Searching among crystals that contain aluminium for a particular density of states near the Fermi level

Among 11 crystals that contain aluminium, I looked for a density of states near the Fermi level of 0.488 states/eV per atom to within 0.010 states/eV per atom, calculating one candidate at a time with PBEsol in PySCF 2.15.1. The geometries were relaxed beforehand, using PBE. I started from the known mean atomic mass of each candidate:

| candidate | mean atomic mass (u) |
|---|---|
| Al2PtIr (P4/mmm) | 110 |
| CaLaAl8 (Cmmm) | 39 |
| TaAlCoRu (P4mm) | 92 |
| TaAlRu2 (P4/mmm) | 103 |
| AlAg (R-3m) | 67 |
| TiAlBi2O6 (P4/mmm) | 59 |
| AlInAs2N4 (P-4m2) | 43 |
| Al2CoNi (Heusler) | 43 |
| TaAlRu2 (Heusler) | 103 |
| Al2CoCu (Heusler) | 44 |
| SrCaAl2O6 (P4/mmm) | 28 |

For crystals that contain aluminium, earlier results show a clear tendency: a higher mean atomic mass mostly comes with a lower density of states near the Fermi level. I let this guide the choice.

The search opens with TiAlBi2O6, whose density of states near the Fermi level turns out to be 0.280 states/eV per atom. The value is too low, so the next candidate has a lower mean atomic mass: SrCaAl2O6, at 28 u, giving 0.626 states/eV per atom. A straight line through the last two results puts the target at a mean atomic mass of about 40 u. Of the remaining candidates, CaLaAl8 comes nearest (39 u), and it gives 0.483 states/eV per atom. So this is the crystal the search was meant to find.